For GaAl3N4 (P-4m2), we searched for the biaxial strain in the (110) plane yielding a volume per atom of 10.31 Å³ within 0.02 Å³, with each run calculated at the PBEsol level in VASP. Runs can be carried out only at -3.6, -2.4, -1.2 and 0 %, with no intermediate settings.

At 0 %, the initial run returns 10.70 Å³. It is known that stretching a crystal usually gives it more volume. As the value reached so far is too high, the search moves to the side this points to, where -1.2 % gives 10.58 Å³.

A straight line through the last two runs reaches the target at about -3.9 %. The nearest available setting is -3.6 %, which gives 10.30 Å³. With this result inside the tolerance, the search stops, having taken three runs in total.

For completeness, every run discussed in this section is collected in the following table in chronological order.

| strain (%) | volume per atom (Å³) |
|---|---|
| 0 | 10.70 |
| -1.2 | 10.58 |
| -3.6 | 10.30 |